A crystal of required ionisation energy, sought among films that contain aluminium

Which of 9 films that contain aluminium has an ionisation energy of 4.91 eV, within 0.06 eV? The ionisation energy is calculated for one candidate at a time with RPBE in Quantum ESPRESSO. The crystal structures had previously been relaxed with PBEsol.

The table below lists the band gap for each candidate, taken from earlier calculations.

| candidate | crystal structure | film | band gap (eV) |
|---|---|---|---|
| AlInAsP(010) | Cc | 12.2 Å | 1.289 |
| AlGa2AsP2(010) | Imm2 | 7.8 Å | 1.187 |
| InAlSb2(11-20) | P3m1 | 11.2 Å | 0.887 |
| AlGaPN(11-20) | P3m1 | 5.2 Å | 1.393 |
| Al2O3(11-20) | R-3 | 7.2 Å | 3.666 |
| AlGa2P3(100) | I-4m2 | 7.7 Å | 1.334 |
| AlSb(11-20) | wurtzite | 10.9 Å | 1.144 |
| AlGaAsN(11-20) | P3m1 | 7.0 Å | 0.997 |
| Al3GaO6(0001) | – | 9 Å, Ga at the surface | 3.994 |

Within films that contain aluminium, earlier work shows that a higher ionisation energy is mostly found together with a larger band gap, and candidates are chosen accordingly.

1. The first calculation, for AlGa2AsP2(010), yields 5.25 eV.
2. The result exceeds the target. The next candidate is therefore InAlSb2(11-20), whose band gap is smaller at 0.887 eV, and it yields 4.68 eV.
3. The straight line through the two most recent results meets the target at a band gap of about 1.008 eV. Nearest of the rest is AlGaAsN(11-20), at 0.997 eV, with a result of 4.76 eV.
4. The result falls short of the target. The next candidate is therefore AlSb(11-20), whose band gap is larger at 1.144 eV, and it yields 4.90 eV.

This crystal meets the target within the tolerance and is the one sought, found after four runs.